Among 10 films with (010) faces, we search for one with an ionisation energy of 5.959 eV within 0.070 eV, calculating each candidate separately with PBEsol in VASP.

Earlier calculations give the following values of band gap for the candidates.

```
candidate,crystal structure,film,band gap (eV)
NaLiAl2O4(010),C2/m,7.1 Å,3.138
Mg5Se2S3(010),Cm,6.1 Å,2.775
Zn5TeSe3S(010),Imm2,6.0 Å,1.489
Si5Sn(010),Imm2,"5.9 Å, H-capped",1.042
NaHO(010),P2_1/m,6.7 Å,2.682
Ga3InSb2AsP(010),Cm,10.5 Å,0.645
Sr3As4(010),Fdd2,13.3 Å,0.631
HfTiO4(010),Pc,5.3 Å,3.804
InAlN2(010),Pna2_1,10.0 Å,1.276
ZnInAgTe3(010),Cm,6.7 Å,0.827
```

For films with (010) faces, earlier results show that a larger band gap mostly goes with a higher ionisation energy, and the choice of candidates followed this trend. We start with Ga3InSb2AsP(010), which gives an ionisation energy of 4.795 eV. Since the value is too low, the next candidate is Zn5TeSe3S(010), with a larger band gap of 1.489 eV. Its result is 5.238 eV. A linear estimate from the last two results points to a band gap of about 2.863 eV. The closest remaining candidate is Mg5Se2S3(010), with 2.775 eV, which gives 5.958 eV. The result matches the target of 5.959 eV within the tolerance, so this crystal is the one sought.